## GaAs (zinc blende): thickness of a film with (110) faces required for a given electron affinity

The aim was to find the thickness of a film with (110) faces at which the electron affinity of GaAs (zinc blende) reached 4.256 eV, within 0.010 eV. This was determined by calculations with PBEsol in VASP 6.6.1. At no setting other than 6, 10.1, 14.1 and 18.1 Å was a run possible.

The run at 18.1 Å came first and gave 4.135 eV. The first run, at an extreme setting, had fallen short of the target. With only one direction open, 10.1 Å came next. Its result was 4.254 eV. This was within the tolerance, and the search ended.